## Matching a set minimum direct gap among crystals that contain aluminium

Using G0W0@PBE in VASP 6.6.1, candidates from 11 crystals that contain aluminium are calculated in turn to find a minimum direct gap of 3.04 eV, within 0.20 eV. Geometries come from an earlier relaxation with PBE.

The mean atomic mass is already known for every candidate and is listed below.

\begin{tabular}{lr}
\hline
candidate & mean atomic mass (u) \\
\hline
NbAlO4 (P-4m2) & 31 \\
Al2InAs2P (Imm2) & 58 \\
Y3AlO6 (R3) & 39 \\
ScAl2InO6 (P-3m1) & 31 \\
Sc2AlIn3N6 (P1) & 45 \\
AlBO3 (R-3c) & 17 \\
Al3Sb2As (Imm2) & 67 \\
AlInAs2 (P3m1) & 73 \\
AlGaN2O8 (C2) & 21 \\
Al2AsP (P-4m2) & 40 \\
YAlN2 (R-3m) & 36 \\
\hline
\end{tabular}

Earlier results for crystals that contain aluminium show that those with a higher mean atomic mass mostly have a smaller minimum direct gap. This guides the choice. Al2InAs2P is calculated first and gives 2.09 eV. To raise the result, the next crystal has a lower mean atomic mass: Sc2AlIn3N6, at 45 u. Its calculation gives 2.45 eV. A linear estimate from the last two results points to a mean atomic mass near 24 u. The closest remaining candidate is AlGaN2O8, at 21 u, which gives 7.02 eV. The last two results give a linear estimate of about 42 u for the mean atomic mass. Among the remaining crystals Al2AsP is closest, at 40 u. It gives 2.11 eV. Following a straight line through the last two results, a mean atomic mass of about 36 u should fit. YAlN2, with 36 u, is the nearest remaining and gives 3.03 eV. This is the crystal sought, and the search ends.